# Pressure as a control on the density of LiMo3S6 (P-3m1)

Using PBE+D3(BJ) in GPAW 26.7.0, we searched for the pressure giving a density of 5.40 g/cm³ for LiMo3S6 (P-3m1), to within 0.02 g/cm³. Only the settings 0, 1.5, 3 and 4.5 GPa were accessible to the calculations.

The first run, at 0 GPa, gave 5.10 g/cm³. The value was too low. Since pressure raises the density, the next run used 3 GPa, which gave 5.32 g/cm³. From a straight line through the last two points, the target lay at about 4.1 GPa. The run at 4.5 GPa, the nearest setting, gave 5.41 g/cm³. It was within the tolerance, so the search stopped there.

All runs are collected in the following table in the order they were carried out.

```
pressure (GPa),density (g/cm³)
0,5.10
3,5.32
4.5,5.41
```